At what pressure does In2AgSn2 (Fmm2) reach a volume per atom of 23.359 Å³, within 0.070 Å³? I addressed this with a series of PBEsol calculations in VASP. Calculations can be carried out only at the following settings: 0, 1, 2 and 4 GPa.

The first run, at 0 GPa, gave 23.998 Å³. The value obtained so far was too high. Since pressure lowers the volume per atom, I chose 1 GPa as the next setting, which gave 23.589 Å³. A straight line through the last two runs reaches the target at about 1.6 GPa. The nearest available setting is 2 GPa, which gave 23.221 Å³. No available setting reached the target. The neighbouring settings 1 GPa and 2 GPa gave results on either side of 23.359 Å³, but neither fell within the tolerance. The closer of the two was 2 GPa, with 23.221 Å³, and a linear interpolation between them places the target at about 1.6 GPa.